## Finding the right share of Se replaced by S for a target lattice parameter a of PdSe2 (Pa-3)

The question here: at what share of Se replaced by S does the lattice parameter a of PdSe2 (Pa-3) reach 5.8972 Å, within 0.0200 Å? We answer it with PBEsol calculations in VASP. In this set of calculations, runs are possible at 0, 37.5, 50, 87.5 and 100 % and nowhere in between.

Starting at 37.5 %, we obtain 6.0464 Å. Too high so far. A second run at 50 %, to learn the direction, gives 6.0059 Å.

A straight line through the last two runs reaches the target at about 84 %. The nearest available setting is 87.5 %, and it gives 5.8936 Å. This lands close enough to 5.8972 Å, and we stop.

Here are all of these runs together, in the order in which we did them.

\begin{tabular}{lr}
\hline
share replaced (\%) & a (Å) \\
\hline
37.5 & 6.0464 \\
50 & 6.0059 \\
87.5 & 5.8936 \\
\hline
\end{tabular}